Among 12 crystals of space group P6_3/mmc, a crystal is sought whose density is 5.57 g/cm³, to within 0.50 g/cm³. For this purpose the density is calculated candidate by candidate with BLYP using VASP 6.6.1.

The table below lists the known mean atomic mass of each candidate.

\begin{tabular}{lr}
\hline
candidate & mean atomic mass (u) \\
\hline
Na3Bi & 69 \\
Li & 7 \\
La & 139 \\
Ca & 40 \\
W & 184 \\
RbNiCl3 & 50 \\
Rh & 103 \\
Y & 89 \\
Hf & 178 \\
As & 75 \\
Bi & 209 \\
K & 39 \\
\hline
\end{tabular}

In earlier results for crystals of space group P6_3/mmc, the density mostly rises with the mean atomic mass, a higher mean atomic mass going with a higher density. This trend guides the selection.

A value of 10.06 g/cm³ results for Bi, the first candidate. Since the value exceeds the target, a candidate with a lower mean atomic mass is chosen, namely La (139 u). The calculation yields 5.79 g/cm³. The target of 5.57 g/cm³ is met within the tolerance, and the search among the crystals ends here.